This search finds the pressure that brings the lattice parameter c of WSiSn2O8 (R3m) to 32.42 Å, with a tolerance of 0.01 Å. All runs were done with WC in SIESTA 5.4.2. For this question, the choice is limited to 0, 0.5, 1 and 2 GPa, since those are the only settings at which runs are possible.

Run 1 is at 0 GPa and yields 32.48 Å.
The current value is too high, and pressure usually shortens the lattice parameters. This points to 0.5 GPa as the next setting. The run gives 32.42 Å.
That result is close enough to the target, and the search ends.